The volume per atom of NbVO4 (Cmmm) should reach 10.58 Å³ within 0.03 Å³. The pressure is varied to find the point. Method: PBEsol, program: VASP 6.6.1. The available settings are 0, 4, 8 and 16 GPa. No others can be run.

Run 1, at 0 GPa: 10.77 Å³. Pressure lowers the volume per atom. The value so far is too high. So 8 GPa is tried next. It gives 10.43 Å³. A straight line through the last two runs reaches the target at about 4.5 GPa. The nearest available setting is 4 GPa. It gives 10.59 Å³. This lies within the tolerance. The search ends.